The aim is to find, among 12 crystals of two elements, a crystal whose density is 14.6 g/cm³ to within 0.3 g/cm³. Candidates are calculated one after another using BEEF-vdW in VASP. Each candidate is listed below together with its known mean atomic mass.

```
candidate,mean atomic mass (u)
SnO (P4/nmm),67
PbS (rock salt),120
BN (R3m),12
ZnS (wurtzite),49
TaSe2 (CdI2 type),113
HfS2 (CdI2 type),81
Mg3Sb2 (P-3m1),63
NbIr (P4/mmm),143
InPd (CsCl type),111
SnSe2 (CdI2 type),92
BAs (zinc blende),43
ScF3 (ReO3 type),25
```

For crystals of two elements, previous results indicate that the density is mostly higher where the mean atomic mass is higher. The choice of candidates is guided accordingly.

For the first candidate, BN, the density comes out as 2.1 g/cm³. The last value being too low, NbIr follows, with a higher mean atomic mass of 143 u. It returns 14.7 g/cm³. Since the value is sufficiently close to the target of 14.6 g/cm³, this is the crystal that was being looked for. The search required two runs.